### Setting biaxial strain in the (100) plane so that HfTi5N6 (C2/m) has the wanted in-plane stress

At which biaxial strain in the (100) plane does the in-plane stress of HfTi5N6 (C2/m) reach -18.357 GPa, within 2.000 GPa? We answer this with r2SCAN calculations in the unnamed plane-wave code. We can only run the calculations at -2.4, -1.2, +1.2 and +2.4 %.

At +2.4 %, the first result is 13.285 GPa. The current value is too high. From physics, more stretching needs more tensile stress. That points us to -1.2 %, and the run gives -8.520 GPa.

Following a straight line through the two latest results, the target should lie near -2.8 %. The run at -2.4 %, the nearest setting, gives -18.782 GPa. That result is close enough to the target of -18.357 GPa, and we stop after three runs.